For Ta4VN5 (P-6m2), the density should be 13.167 g/cm³, within 0.030 g/cm³. Which biaxial strain in the (0001) plane gives this? MACE-MPA-0 calculations in MACE are used to find out. We can run the calculation at -1.6, -0.8, 0, +0.8 and +1.6 % only.

The calculation at 0 % comes first. It gives 13.324 g/cm³.
The value so far is too high. We know that stretching a crystal usually lowers its density. So the next setting is +0.8 %. It gives 13.168 g/cm³.
The value lies within the tolerance, so we stop.